## Density across crystals of two elements: search for a target value

Which of 14 crystals of two elements has a density of 3.06 g/cm³, within 0.50 g/cm³? The density is calculated with RPBE in the unnamed code, one candidate at a time.

Each candidate's mean atomic mass is known in advance and listed below.

```json
[
  {"candidate": "TcN2 (fluorite)", "mean atomic mass (u)": 41.7},
  {"candidate": "Ta2N (P1)", "mean atomic mass (u)": 125.3},
  {"candidate": "FeAu (R-3m)", "mean atomic mass (u)": 126.4},
  {"candidate": "YN (rock salt)", "mean atomic mass (u)": 51.5},
  {"candidate": "CdS (wurtzite)", "mean atomic mass (u)": 72.2},
  {"candidate": "GaN (wurtzite)", "mean atomic mass (u)": 41.9},
  {"candidate": "TiAl3 (I4/mmm)", "mean atomic mass (u)": 32.2},
  {"candidate": "K2S (antifluorite)", "mean atomic mass (u)": 36.8},
  {"candidate": "BeNi (CsCl type)", "mean atomic mass (u)": 33.9},
  {"candidate": "GaSb (zinc blende)", "mean atomic mass (u)": 95.7},
  {"candidate": "TiNi (CsCl type)", "mean atomic mass (u)": 53.3},
  {"candidate": "SiC (zinc blende)", "mean atomic mass (u)": 20.0},
  {"candidate": "NiPt (P4/mmm)", "mean atomic mass (u)": 126.9},
  {"candidate": "BaS (rock salt)", "mean atomic mass (u)": 84.7}
]
```

Among crystals of two elements, earlier results show that a higher mean atomic mass mostly goes with a higher density, and the choice follows this. First up: BaS, with a density of 4.07 g/cm³. Above target, so the search moves to a lower mean atomic mass: CdS at 72.2 u gives 4.42 g/cm³. Contrary to the rule of thumb, CdS takes the result away from the target, showing that mean atomic mass is not the whole story. Searching continues. With the value too high, YN is tried next for its lower mean atomic mass of 51.5 u. Result: 5.67 g/cm³. The result for YN moved away from the target, against the rule of thumb, so mean atomic mass is not all that counts. The search goes on. Since the result exceeds the target, TiAl3 follows, with a lower mean atomic mass of 32.2 u, and yields 3.29 g/cm³. The search ends here, after four runs: this crystal meets the target, 3.06 g/cm³.